We want to find the thickness of a film with (0001) faces at which TaGe2 (P6_222) has a density of states near the Fermi level of 0.831 states/eV per atom, give or take 0.020 states/eV per atom. To find it, we run rev-vdW-DF2 calculations in VASP 6.6.1. Before these calculations, all structures were relaxed with PBEsol. The available settings are limited to 6.7, 9, 11.2 and 13.5 Å.

We start at 11.2 Å and get 0.716 states/eV per atom.
That is too low, and a single run doesn't tell us which way to go, so a second run is made at 9 Å. It gives 0.836 states/eV per atom.
The result falls within the tolerance, so the search is finished after two runs.